A hunt through point defects in crystals that contain mercury for a target defect formation energy

Out of 9 point defects in crystals that contain mercury, which one comes to a defect formation energy of 0.5 eV, within 0.1 eV? We check the candidates one after another with PBEsol in the unnamed code.

Earlier calculations already give the maximum shift of a host atom of each candidate, as listed below.

```
candidate     crystal structure                                                defect  max. shift of a host atom (Å)
Cd3Hg3Te4Se2                 Cm  Te vacancy (next to 3 Cd and 1 Hg), cell of 23 atoms                            1.7
CdHg3Te4                   Pmm2     Cd-on-Hg antisite (site 1 of 4), cell of 32 atoms                            0.0
Ti4HgPbC2                 P-6m2                   Hg-on-Pb antisite, cell of 32 atoms                            0.0
KHg2                       Imma                     Hg interstitial, cell of 25 atoms                            0.5
Cd3Hg2S5                    R3m      S-on-Hg antisite (site 2 of 2), cell of 30 atoms                            0.5
AgHgAsS3                     Cc                          Ag vacancy, cell of 35 atoms                            0.6
Cd3HgTe2SeS                  Cm                          Se vacancy, cell of 31 atoms                            2.0
MgZnHgTe3                  P3m1                   Hg-on-Zn antisite, cell of 24 atoms                            0.1
HgZnTe2                  P6_3mc                   Hg-on-Zn antisite, cell of 32 atoms                            0.2
```

Past results for point defects in crystals that contain mercury point the way, since a larger maximum shift of a host atom in these crystals has mostly come with a higher defect formation energy.

1. The S-on-Hg antisite in Cd3Hg2S5 goes first, and its defect formation energy comes out at 2.2 eV.
2. That is too high, so the next pick has a smaller maximum shift of a host atom: the Cd-on-Hg antisite in CdHg3Te4, at 0.0 Å. It gives -0.5 eV.
3. On a straight line through the last two results, the target falls at a maximum shift of a host atom of about 0.2 Å. So we try the Hg-on-Zn antisite in HgZnTe2, the closest one left at 0.2 Å, and get 0.5 eV.

This is the crystal we were looking for.